# Shear strain between [010] and [001] as a handle on the mean nearest-neighbour distance of CoNiSi2 (Pmn2_1)

What we want is the shear strain between [010] and [001] at which CoNiSi2 (Pmn2_1) has a mean nearest-neighbour distance of 2.2569 Å, give or take 0.0002 Å. To find it, we run PBEsol calculations in VASP. Here the choice is fixed in advance: a run is possible at 0, +1.8, +3.6 and +5.4 % and at no other setting.

We start at 0 % and get 2.2573 Å. Look at where we started: an end of the range, and the value was already too high. Only one direction is left, so we go to +3.6 %, which gives 2.2522 Å. Since 0 % and +3.6 % fall on opposite sides of the target, +1.8 %, which sits between them, is next. It gives 2.2568 Å. Here the result is inside the tolerance, and the search is done after three runs. To get exactly 2.2569 Å, interpolation between the runs suggests about +1.44 %.